Among 13 crystals that contain sulfur, you look for a density of 5.042 g/cm³, with a tolerance of 0.200 g/cm³. The calculations run one by one in UPET 0.3.1 with PET-MAD-S 1.6.

The table below lists the mean atomic mass of every candidate, which is already known.

| candidate | structure | mean atomic mass (u) |
|---|---|---|
| Zn3SeS2 | Cm | 57 |
| Pb2TeS | R-3m | 144 |
| Zn4Cd8Te4Se5S3 | P1 | 90 |
| V3Ag2TeS6 | P-62m | 57 |
| CaMgCuS3 | P-62c | 37 |
| Zn5Cd2S7 | R3m | 55 |
| Na2SrSnS4 | I-42m | 48 |
| Mg3CdTe3S | Pmm2 | 75 |
| MgIn4CuS8 | F-43m | 57 |
| Ga3InCd2S8 | C2 | 58 |
| CdCu2GeS4 | Aem2 | 55 |
| Pb4Te2SeS | P2/m | 149 |
| AgBiS | Pnma | 116 |

The choice follows a trend from earlier results for crystals that contain sulfur. Where the mean atomic mass is higher, the density is mostly higher as well.

First you compute AgBiS and get 6.860 g/cm³. Since the value exceeds the target, Mg3CdTe3S comes next, with a lower mean atomic mass of 75 u. It gives 4.035 g/cm³. Joining the last two results by a straight line, you expect the target at a mean atomic mass of about 90 u. You pick Zn4Cd8Te4Se5S3, at 90 u, and get 5.391 g/cm³. None of the untried candidates has a mean atomic mass between 75 u and 90 u, the range that the results and the search rule point to. The search therefore ends without a match after three runs. The closest value comes from Zn4Cd8Te4Se5S3: 5.391 g/cm³.